Screening crystals of space group P6_3/mmc that contain silver for a chosen mean nearest-neighbour distance

Our task is to find, among 12 crystals of space group P6_3/mmc that contain silver, a crystal whose mean nearest-neighbour distance equals 2.85 Å within 0.03 Å. Calculations with PBEsol in VASP are carried out for one candidate at a time. The mean atomic mass of each candidate is already known and is listed below.

```
candidate  mean atomic mass (u)
Li2AgP                       38
AlAgO2                       42
ZnAgN                        62
La3Ag                       131
MgAgN                        49
KAgO                         54
Ag2S                         83
Cs3AgO                      105
Ag2SiPb                     113
Ag                          108
Ag3As                       100
TiAg3                        93
```

Since earlier results for crystals of space group P6_3/mmc that contain silver show that a higher mean atomic mass mostly accompanies a larger mean nearest-neighbour distance, we let the mean atomic mass guide the choice.

Starting with AlAgO2, we obtain 1.96 Å. The value lies below the target, which points to a crystal with a higher mean atomic mass. For La3Ag, with 131 u, the result is 3.24 Å. Joining the last two results by a straight line, we expect the target at a mean atomic mass of roughly 104 u. Among the candidates left, Cs3AgO (105 u) is nearest, and its result is 3.02 Å. A straight line through the last two results puts the target at a mean atomic mass of about 85 u. Of the remaining candidates, Ag2S comes nearest (83 u), and it gives 2.69 Å. From a linear estimate based on the last two results, the target should lie at a mean atomic mass of about 94 u. The nearest candidate left is TiAg3 (93 u), which gives 2.84 Å. This crystal is therefore the one sought, and the search ends here.